## Biaxial strain in the (001) plane as a handle on the mean nearest-neighbour distance of Sn2SeS (Pmm2)

The question here is which biaxial strain in the (001) plane brings the mean nearest-neighbour distance of Sn2SeS (Pmm2) to 2.854 Å, with a tolerance of 0.002 Å. The runs were done with PBE in Quantum ESPRESSO 7.5. We can run the calculations at -2, -1, 0, +1 and +2 %, and at no other settings.

We start at -1 % and obtain 2.844 Å. Because stretching a crystal usually moves its atoms apart, a value that is too low calls for +1 % next. This run gives 2.863 Å. A linear estimate from the last two runs puts the target near +0.1 %. We run at 0 %, the closest setting available, and get 2.854 Å. The result lies within the tolerance, and the search is done after three runs.